Which of 10 crystals that contain carbon has a longitudinal speed of sound of 9.226 km/s, within 0.200 km/s? Calculations with PET-OMat-S in UPET, one candidate at a time, can find out.

Already on hand for all candidates is the mean atomic mass, given below.

```
candidate           mean atomic mass (u)
TiSnPbC (P3m1)                     96.45
Si5C (P3m1)                        25.41
TiAl2W3C2 (P3m1)                   84.67
Mn4C (Pm-3m)                       46.35
VC (rock salt)                     31.48
CrMoC2 (P6_3/mmc)                  42.99
HfTiCN (Pm)                        63.09
Ta2W4CN5 (P3m1)                    98.28
Zr3Hf2CN4 (I4mm)                   69.87
TaAl2C2 (P6_3/mmc)                 51.79
```

Previous results offer a hint for crystals that contain carbon: where the mean atomic mass is higher, the longitudinal speed of sound is mostly lower.

To begin, TiSnPbC is calculated. Its longitudinal speed of sound is 3.710 km/s.

To bring the value up, a crystal with a lower mean atomic mass is chosen: VC, at 31.48 u. It gives 9.835 km/s.

A straight line through the last two results puts the target at a mean atomic mass of about 37.94 u. Of the candidates left, CrMoC2 comes nearest (42.99 u), and it gives 9.358 km/s.

That matches the target of 9.226 km/s, so this crystal is the one sought.